For Y2MgGe2 (P4/mbm), the volume per atom depends on the biaxial strain in the (100) plane. The aim is a volume per atom of 21.3 Å³, within 0.1 Å³. We calculate it with PBEsol in VASP 6.6.1. The choice of setting is limited. A run can be made at -3, -1.5, 0, +1.5 and +3 % only.

A first calculation at 0 % yields 21.7 Å³.

So far the result is too high. It is known that stretching a crystal usually gives it more volume. The search therefore moves to −1.5 %. The value there is 21.3 Å³. That value falls within the tolerance, and the search stops here.